Using LDA in Quantum ESPRESSO, we searched for the biaxial strain in the (10-10) plane at which Al4GaInN6 (P3m1) has a minimum direct gap of 1.27 eV, within 0.02 eV. Only 0, +1, +2 and +3 % are available as settings for the runs.

The run at 0 % gives 1.52 eV. An extreme setting was tried first. It gave a value that was too high, which left settings on one side only. The second run, with +2 %, gave 1.26 eV.

This lies within the tolerance, which ends the search after two runs. Interpolated between runs, 1.27 eV is reached at about +1.92 %.